Calculations with PBE in VASP are used to determine the biaxial strain in the (0001) plane at which the minimum optical phonon frequency of Co2PBr (P-6m2) equals 32 cm⁻¹, within a tolerance of 1 cm⁻¹. Each run must use one of the following settings: -1.5, -1, -0.5 and 0 %.

The run at 0 % serves as a starting point and gives 37 cm⁻¹. An initial value above the target, obtained at the limit of the range, left settings on only one side to try. Next was -0.5 %: 35 cm⁻¹. The value moved toward the target without reaching it. Continuing in the same direction, -1.5 % gives 29 cm⁻¹. The last two runs suggest, by a linear estimate, a setting of about -1.00 %. The closest one available is -1 %, and it yields 32 cm⁻¹. With this value the target of 32 cm⁻¹ is met within the tolerance, and the search is finished.